Which biaxial strain in the (0001) plane yields a minimum direct gap of 1.580 eV (within 0.030 eV) for WSe2 (P6_3/mmc)? We answer with GFN1-xTB calculations in tblite. The set of possible settings consists of 0, +1.5, +3 and +4.5 % and nothing in between.

The first run, at 0 %, gives 1.970 eV. We start at the end of the available settings, and the value comes out too high. The remaining settings all lie on one side, so we take +1.5 % next and find 1.758 eV. A straight line through the last two runs reaches the target at about +2.8 %. The nearest available setting, +3 %, gives 1.566 eV. The result meets the target 1.580 eV within the tolerance, and we stop here after three runs.